At which thickness of a film with (100) faces does BaCdPF (P4/nmm) attain a mean nearest-neighbour distance of 2.549 Å, within 0.002 Å? The question was addressed by a series of r2SCAN+D3(BJ) calculations in the unnamed code. Runs can be carried out at 6.6, 8.7, 10.9 and 13.1 Å and at no other settings.

At 13.1 Å, the first calculation yielded 2.593 Å. The first run was made at the extreme end of the available settings, and its result was too high. Only settings on one side therefore remain, and 10.9 Å was taken next. It gave 2.584 Å.

This moved towards the target without reaching it. Continuing in the same direction, 8.7 Å gave 2.563 Å. The step was too small. A run further along, at 6.6 Å, resulted in 2.549 Å. The required value of 2.549 Å is reproduced within the tolerance. No further settings were tried.

The sequence of runs is reproduced in the table that follows.

\begin{tabular}{lr}
\hline
thickness (Å) & mean nearest-neighbour distance (Å) \\
\hline
13.1 & 2.593 \\
10.9 & 2.584 \\
8.7 & 2.563 \\
6.6 & 2.549 \\
\hline
\end{tabular}